Searching over share of Zn replaced by Mg for a target band gap in ZnO (zinc blende)

Our question: at what share of Zn replaced by Mg does the band gap of ZnO (zinc blende) reach 2.66 eV, within 0.10 eV? We answer it with PBE calculations in GPAW. Our choice is limited to 0, 25, 50, 75 and 100 %. Any other setting is outside what we can compute.

Our starting point is 0 %. There the value is 0.62 eV. The first run sat at the edge of the available settings. Its result was too low, so every remaining candidate lies on one side. We try 25 % and get 1.28 eV. A linear estimate gives about 77 %. We pick 75 %, the closest available setting. The run gives 2.67 eV. That meets the tolerance. No further runs are needed.